## Adjusting biaxial strain in the (001) plane to reach a target mean nearest-neighbour distance in Sc3CoC4 (Immm)

Goal: find the biaxial strain in the (001) plane at which the mean nearest-neighbour distance of Sc3CoC4 (Immm) equals 1.873 Å to within 0.001 Å. Method: PET-MAD-S 1.6 calculations in UPET 0.3.1. For this question, the set of allowed settings is fixed: -2, -1, 0, +1 and +2 %.

At 0 %, the first run gives 1.868 Å. At this point the result is too low. It is known that stretching a crystal usually moves its atoms apart. Applying this, the next setting is +1 %, and the run gives 1.871 Å. The linear estimate from the last two runs is about +1.7 %. At +2 %, the nearest available setting, the result is 1.873 Å. This lies within the tolerance around the target, and the search is complete after three runs.